Which biaxial strain in the (001) plane puts the maximum zone-centre phonon frequency without LO shift of ZnCu2GeSe4 (I-42m) at 257 cm⁻¹, within 1 cm⁻¹? Calculations with r2SCAN in the unnamed plane-wave code settle it. Runs are only available at -2, -1, 0, +1 and +2 %.

The first run, at 0 %, gives 265 cm⁻¹. Too high, but one run can't show which way to move. A second run at +2 %: 257 cm⁻¹. Close enough to 257 cm⁻¹, so that ends the search after two runs.